Locating a prescribed density within crystals of three elements

There are 11 crystals of three elements to choose from. We look for one with a density of 5.029 g/cm³, within 0.300 g/cm³, calculating one candidate at a time with PET-OMat-S in UPET. The following table gives the known mean atomic mass of each candidate.

| candidate | structure | mean atomic mass (u) |
|---|---|---|
| Hf2Nb4C3 | C2/m | 84.96 |
| LiSnBi | half-Heusler | 111.54 |
| Ti3Al2Mo3 | R32 | 60.68 |
| Mg7CuO8 | P2/m | 22.60 |
| Ag3SnP7 | P2_1/m | 59.92 |
| Sn2TeS | P4/mmm | 99.27 |
| NiIr2Si6 | Immm | 67.96 |
| WMoN | R3m | 97.93 |
| FeNiRh2 | P-6m2 | 80.09 |
| Ti3AlC2 | P6_3/mmc | 32.43 |
| SiGe5N8 | Cc | 35.95 |

Among crystals of three elements, a higher mean atomic mass has mostly gone with a higher density in earlier results. The search uses this to choose among the candidates.

The search starts with WMoN. The result is 13.381 g/cm³.

The next candidate, Mg7CuO8, has a lower mean atomic mass of 22.60 u, since the last result was too high. It gives 3.883 g/cm³.

A linear estimate gives a mean atomic mass of about 31.69 u for the target. Of the candidates left, Ti3AlC2 lies closest, at 32.43 u. It gives 4.216 g/cm³.

Through the two latest results we draw a straight line, which meets the target near a mean atomic mass of 56.43 u. We take Ag3SnP7, with 59.92 u, and obtain 4.834 g/cm³.

This lies within the tolerance. This crystal is the one that was sought.